To find a crystal among 11 crystals of space group Pmc2_1 that contain oxygen whose band gap is 4.46 eV, within 0.20 eV, we run PBE calculations in VASP for one candidate at a time.

For each candidate the mean nearest-neighbour distance is already known from earlier calculations. These values are collected below.

| candidate | mean nearest-neighbour distance (Å) |
|---|---|
| ZrNbO4 | 2.0886 |
| MgZnGe2O6 | 1.9416 |
| MgZnO2 | 1.9878 |
| SrPbS2O8 | 1.6688 |
| MgHf2ZnO6 | 2.0451 |
| ZnCdSnO4 | 2.0286 |
| TiWO5 | 1.8183 |
| SrCaC2O6 | 1.5362 |
| MgZnSn2O6 | 2.0461 |
| Hf2TeSO10 | 1.7296 |
| MgZnSi2O6 | 1.8499 |

Earlier results help here. Among crystals of space group Pmc2_1 that contain oxygen, those whose mean nearest-neighbour distance is larger mostly have a band gap that is smaller, and this guides the choice.

Starting with ZrNbO4, we obtain 0.00 eV. That falls short, so a crystal with a smaller mean nearest-neighbour distance is next. For SrCaC2O6, with a mean nearest-neighbour distance of 1.5362 Å, we find 4.80 eV. This is too high, so we turn to a crystal with a larger mean nearest-neighbour distance: SrPbS2O8, with 1.6688 Å. It gives 4.33 eV. The result agrees with 4.46 eV within the tolerance, so this is the crystal that was sought.